Among 16 crystals that contain ruthenium, the search looks for a net spin moment per atom of 0.32 μB, within 0.04 μB. Each candidate is calculated in turn with r2SCAN in VASP 6.6.1. All crystal structures had first been relaxed with PBEsol.

The density of states near the Fermi level of each candidate, known from earlier calculations:

| candidate | DOS within 0.2 eV of the Fermi level (states/eV per atom) |
|---|---|
| RuSnPb2O6 (I4/m) | 0.355 |
| CoNi2Ru (P3m1) | 1.131 |
| ScRuBi2O6 (P4/mmm) | 0.269 |
| RuBiO3 (cubic perovskite) | 0.570 |
| CoRu7 (Cmmm) | 0.981 |
| Al2Ru5 (R-3m) | 0.712 |
| CoNi2Ru3Si3 (I-4m2) | 0.966 |
| Ta4CoRuMo2 (R-3m) | 0.335 |
| MnCoRuSi (F-43m) | 0.441 |
| Co2RhRu (P4/mmm) | 1.281 |
| RuBiO3 (R3m) | 0.310 |
| CoNiCuRu (F-43m) | 0.512 |
| Mn3Ru3Sn2 (P4mm) | 0.825 |
| TaCo2Ru2Mo (Imm2) | 0.971 |
| Sr2RuSnO6 (P4/mmm) | 0.171 |
| Co2NiRu2 (R3m) | 1.058 |

Among crystals that contain ruthenium, a higher density of states near the Fermi level has mostly gone with a larger net spin moment per atom in earlier results, and the choice follows this. For TaCo2Ru2Mo, the first candidate, the result is 0.63 μB. Above the target. A lower density of states near the Fermi level is tried with Al2Ru5 (0.712 states/eV per atom), which gives 0.31 μB. The match to 0.32 μB identifies this crystal as the one sought. Two runs were made in all.